### The biaxial strain in the (0001) plane at which Zn2PCl (P3m1) reaches a set mean nearest-neighbour distance

The mean nearest-neighbour distance of Zn2PCl (P3m1) depends on the biaxial strain in the (0001) plane. The aim is a value of 2.3303 Å, within 0.0010 Å. The runs use PBE+D3(BJ) in VASP. Calculations are available only at -0.75, 0, +0.75 and +1.5 %.

At 0 %, the first run gives 2.3373 Å. A result that is too high calls for a change of setting. The change is chosen because stretching a crystal usually moves its atoms apart. -0.75 % is taken next. It yields 2.3302 Å. The target of 2.3303 Å is reached within the tolerance. The search ends after two runs.